## Biaxial strain in the (0001) plane and the volume per atom of GdAgGe (P-62m)

Question: at which biaxial strain in the (0001) plane does the volume per atom of GdAgGe (P-62m) reach 21.731 Å³, within 0.030 Å³? Calculations with PET-OMat-S in UPET 0.3.1 answer it. The calculations can be done at -0.8, 0, +0.8 and +1.6 % and at no other setting.

A first calculation at 0 % yields 21.574 Å³. Because stretching a crystal usually gives it more volume and the current value is too low, the next setting to try is +1.6 %. This yields 21.910 Å³. From the last two runs, a straight line puts the target at about +0.75 %. At +0.8 % the value is 21.744 Å³. That meets the tolerance, and the search stops after three runs.